### Locating the share of Na replaced by Ag that yields a desired volume per atom for NaAlO2 (R-3m)

At which share of Na replaced by Ag does the volume per atom of NaAlO2 (R-3m) reach 9.9 Å³, within 0.1 Å³? We answer this with PBEsol calculations in VASP. The accessible settings are restricted to 0, 33.3, 66.7 and 100 %.

Starting from 66.7 %, the calculation gives 10.2 Å³. This is too high, and one run does not show which direction lowers it. A second run at 100 % gives 10.4 Å³.

Since the value moved away from the target, the search turns to 0 %, which returns 9.5 Å³. Linear estimation from the two latest runs gives about 44 %. The nearest available setting is 33.3 %, which returns 9.9 Å³. The result is close enough to the target of 9.9 Å³, so no further runs are needed.